Among 9 crystals of space group P3m1, we searched for one with a volume per atom of 25.0 Å³ to within 0.4 Å³. Each candidate was calculated in turn with PBEsol as implemented in the unnamed plane-wave code. For all candidates, the mean atomic mass is known in advance, as listed below.

| candidate | mean atomic mass (u) |
|---|---|
| Al6SbAs3P2 | 48 |
| GePb2C | 125 |
| Cd3Hg3Te4Se2 | 134 |
| Al3Ga2InSb6 | 89 |
| Mg3Te2Se | 68 |
| Zn5CdSe2S4 | 60 |
| MgZn3Te2Se2 | 79 |
| In2CO | 64 |
| BeCd2Se3 | 78 |

For crystals of space group P3m1, earlier results indicate that the volume per atom is mostly larger where the mean atomic mass is higher. The choice of candidates follows this trend.

We started with Al3Ga2InSb6, which gave 29.8 Å³.

The last result exceeded the target. We therefore moved to a lower mean atomic mass and calculated In2CO (64 u), obtaining 16.3 Å³.

A linear estimate based on the last two results points to a mean atomic mass of about 80 u. The next candidate was therefore MgZn3Te2Se2, at 79 u, which gave 26.2 Å³.

From the last two results, a linear estimate puts the target at a mean atomic mass of roughly 77 u. Among those left, BeCd2Se3 is nearest with 78 u. It yielded 24.2 Å³.

After four runs, no candidate met the search criterion. The values obtained, together with the selection rule, place the mean atomic mass of the sought crystal between 78 u and 79 u. No remaining untested crystal has a mean atomic mass in that range. The nearest value, 24.2 Å³, was obtained for BeCd2Se3.